This section determines the strain along [001] under uniaxial stress at which Sc3Al2GaN6 (Cm) attains a uniaxial stress of 4.1 GPa, with a tolerance of 0.4 GPa. All runs use SCAN in VASP 6.6.1. Only the settings -1.6, -0.8, +0.8 and +1.6 % can be computed.

The search starts at -0.8 %, where the value is -2.1 GPa. At this stage the value is too low. Because more stretching needs more tensile stress, the search moves to +1.6 %. The result is 4.2 GPa. The result falls within the tolerance around the target. The search is complete after two runs.